At which share of N replaced by C does the density of ZrHf5N6 (C2/m) come to 12.6 g/cm³, to within 0.1 g/cm³? This is answered here by PBE calculations using VASP. Calculations are available only at the settings 0, 33.3, 50, 83.3 and 100 %.

A first calculation is made at 50 %, with the result 12.1 g/cm³. This is too low. Since one run does not show which direction to take, a second run is made at 0 %, giving 12.6 g/cm³. The tolerance is met, and no further runs are needed. In all, two runs were made.